The task is to find, among 14 crystals of space group Immm, a crystal whose mean nearest-neighbour distance is 2.919 Å to within 0.040 Å. The mean nearest-neighbour distance is computed with PBEsol in the unnamed plane-wave code, one crystal after another. The mean atomic mass is already known for every candidate and is listed below.

```
candidate   mean atomic mass (u)
TaCu2                     102.68
MoB4                       27.84
Ta6NbC7                    90.19
Ti3SnO8                    32.53
Ti2MoN3                    38.95
SrMg2O3                    30.70
ZrHf2MoPb2                159.76
Ta2VC3                     74.81
RbO                        50.73
Na3ClF2                    23.74
Li3RuC4                    21.24
Ag4Pt                     125.31
KNaCr2F8                   26.51
MgZn3F8                    31.04
```

Earlier results for crystals of space group Immm show that those with a higher mean atomic mass mostly have a larger mean nearest-neighbour distance. We use this to decide which candidate to try next.

1. Starting with Na3ClF2, we find a mean nearest-neighbour distance of 2.354 Å.
2. With the value too low, the next choice is Ta6NbC7, which has a higher mean atomic mass of 90.19 u and gives 2.215 Å.
3. For Ta6NbC7 the rule of thumb fails, since its result lies further from the target. Other factors besides the mean atomic mass matter, and the search continues. As the value falls short of the target, the next candidate is chosen with a higher mean atomic mass. This is ZrHf2MoPb2 (159.76 u), which yields 2.933 Å.

The search ends here, since this is the crystal we wanted.